The question is at which pressure the band gap of ZnS (wurtzite) reaches 2.153 eV, within 0.020 eV. We answer it with PBEsol calculations in VASP 6.6.1. Only the settings 0, 2.5, 5 and 7.5 GPa can be used here, so any value in between has to be judged from these runs.

At 2.5 GPa, the result is 2.287 eV. Since the value is too high and one run says nothing about direction, we add a run at 0 GPa, which yields 2.155 eV. That result is close enough to the target, and the search ends.